For Al2AsP (R3m), which biaxial strain in the (0001) plane brings the maximum zone-centre phonon frequency without LO shift to 422.08 cm⁻¹, within 0.40 cm⁻¹? Each trial is a PBEsol calculation in Quantum ESPRESSO 7.5. The available settings are -1, -0.5, 0, +0.5 and +1 %. There are no runs at any other setting.

The first calculation, at 0 %, yields 417.24 cm⁻¹. That is too low, and one run does not tell us which way to go. So a second run at −0.5 %: it gives 419.10 cm⁻¹.

A linear estimate from the last two runs gives about −1.30 %. The closest available setting is −1 %, and it gives 422.31 cm⁻¹. That is within the tolerance, so the search stops here.